This search looks for the strain along [001] under uniaxial stress that brings the volume per atom of La2Sn2O7 (Fd-3m) to 13.97 Å³, to within 0.01 Å³, using revTPSS in VASP. Runs are available at -3, -2, -1 and 0 % and at no other settings.

At 0 %, the opening run comes out at 14.14 Å³. So far the result is too high. Physics offers a guide here: stretching a crystal usually gives it more volume. Following that hint, the next run uses −1 % and yields 14.08 Å³.

A linear estimate from the last two runs points to roughly −2.8 %, so the next run uses the nearest available setting, −3 %, and yields 13.97 Å³. This result is close enough to the target of 13.97 Å³, and the search stops.